Finding the biaxial strain in the (0001) plane that gives SnSeS (P3m1) a chosen volume per atom

The target is a volume per atom of 23.922 Å³ for SnSeS (P3m1), within 0.040 Å³, and the variable to adjust is the biaxial strain in the (0001) plane. Each run was a calculation with PBE+D3(BJ) in GPAW. In practice, runs were possible at the following settings and no others: -1.6, -0.8, 0, +0.8 and +1.6 %.

At +0.8 %, the first calculation gives 24.105 Å³. It is known that stretching a crystal usually gives it more volume. As the result up to this point was too high, this pointed towards 0 %, which gave 23.927 Å³. This is close enough to 23.922 Å³ to meet the tolerance, and so the search ended.